Goal: find one of 12 crystals of space group R3m with a Drude plasma energy of 3.91 eV, within 0.10 eV. Candidates are calculated one by one with PBEsol in VASP.

Earlier calculations provide the Fermi velocity for all candidates, as listed here.

\begin{tabular}{lr}
\hline
candidate & mean Fermi velocity (×10⁵ m/s) \\
\hline
WMoC & 5.866 \\
RuWN & 3.490 \\
NbSnC2 & 4.360 \\
CoCuPt2 & 4.096 \\
WSiC2 & 3.428 \\
HfNbCN & 6.804 \\
TiCrC & 2.383 \\
TiNbN2 & 4.106 \\
TiNbCN & 6.407 \\
ZrTiCN & 6.678 \\
ZrNbCN & 6.804 \\
NbWC & 5.058 \\
\hline
\end{tabular}

The choice follows a trend seen in earlier results for crystals of space group R3m. When the Fermi velocity is higher, the Drude plasma energy is mostly higher too.

First candidate: CoCuPt2. Result: 6.48 eV. The result is above the target. Next is TiCrC, whose Fermi velocity is lower, at 2.383 ×10⁵ m/s. It gives 3.51 eV. Below the target, so we move to a higher Fermi velocity. WSiC2 has 3.428 ×10⁵ m/s and gives 3.60 eV. This falls short. The next candidate, RuWN, has a higher Fermi velocity of 3.490 ×10⁵ m/s. Its result is 3.90 eV. With 3.90 eV, RuWN meets the target of 3.91 eV. The search used four runs.